A search among crystals that contain scandium for a given band gap

The aim is to find, among 15 crystals that contain scandium, one whose band gap is 1.773 eV within 0.200 eV. Candidates are done one at a time, with PBE in VASP. The candidates and their volumes per atom from earlier calculations are listed in the table.

| candidate | structure | volume per atom (Å³) |
|---|---|---|
| ScGaCu2O4 | P312 | 12.29 |
| ScAuTe2 | R3m | 34.28 |
| La2ScInO6 | P2_1/c | 14.03 |
| ScAl2BSb4 | P3m1 | 28.46 |
| ScTaGePb3 | C2 | 23.24 |
| ScAlO3 | R3m | 10.65 |
| ScAsO4 | I-4 | 23.10 |
| Sc3CuSe2S3 | P-62m | 29.72 |
| ScIn5N6 | Pmm2 | 15.85 |
| ScNbN2O | Cmmm | 16.51 |
| Y4MgScRh2 | R-3m | 23.38 |
| LaYScAlO6 | R3 | 12.04 |
| ScAl2P3 | P-6m2 | 17.14 |
| ScFeBiO | P4/nmm | 17.81 |
| Sc3AlN4 | I4/mmm | 10.88 |

Earlier results on crystals that contain scandium give a trend. Where the volume per atom is larger, the band gap is mostly smaller. The choice of candidate follows it.

1. The first calculation, for ScFeBiO, gives 0.000 eV.
2. The result lies below the target. Next is ScAlO3, with a smaller volume per atom of 10.65 Å³. It gives 3.981 eV.
3. A straight line through the last two results reaches the target at a volume per atom near 14.62 Å³. The closest candidate still left is La2ScInO6 (14.03 Å³), which gives 3.510 eV.
4. Since this exceeds the target, the search moves to a larger volume per atom. ScAl2P3 has 17.14 Å³ and gives 0.000 eV.
5. A linear estimate from the last two results gives a volume per atom of about 15.57 Å³. The nearest remaining candidate is ScIn5N6, with 15.85 Å³. Its result is 0.218 eV.

After five runs, the search stops here. The wanted crystal should have a volume per atom from 14.03 Å³ to 15.85 Å³. This follows from the results so far and the search rule. No remaining candidate lies in that window. The closest result was for ScIn5N6, with 0.218 eV.